## Worked example: which of the crystals of space group Immm that contain silicon has the wanted formation energy

Problem: which of 8 crystals of space group Immm that contain silicon has a formation energy of −0.391 eV/atom, within 0.007 eV/atom? We calculate the formation energy one candidate at a time, with PBE in SIESTA.

Before starting, we collect the volume per atom of each candidate. These results come from earlier calculations and appear in the table below.

```
candidate   volume per atom (Å³)
Co3Ni2Si10                 13.10
CoIr2Si6                   14.80
Si2GeSnO8                   9.70
CoPt2Si6                   15.23
CoNi2Si6                   13.25
SiSn3S8                    23.12
SiSn3Se8                   27.43
CoPd2Si6                   15.18
```

For crystals of space group Immm that contain silicon, earlier results link the volume per atom to the formation energy. A larger volume per atom mostly comes with a higher formation energy. The search follows this trend.

A first calculation for CoPd2Si6 yields a formation energy of −0.250 eV/atom.

That value is too high. A smaller volume per atom should help, so we try CoNi2Si6 (13.25 Å³). The result is −0.386 eV/atom.

The value matches the target within the tolerance. This crystal is the one sought, found after two runs.